### Biaxial strain in the (100) plane that gives Sr2TiSnO6 (I4/m) the wanted density

This run series determines the biaxial strain in the (100) plane at which the density of Sr2TiSnO6 (I4/m) reaches 5.93 g/cm³, within 0.01 g/cm³. Each run is an LDA calculation in SIESTA 5.4.2. Only the settings -1.5, -1, -0.5 and 0 % are available for runs.

Run one uses -1.5 %. It yields 6.04 g/cm³.

The current value is too high. It is known that stretching a crystal usually lowers its density. The search therefore moves to -0.5 %, which gives 5.97 g/cm³.

A linear estimate from the last two runs puts the target near +0.07 %. The closest setting that can be used is 0 %. It gives 5.93 g/cm³.

The target of 5.93 g/cm³ is reached within the tolerance. The search stops after three runs.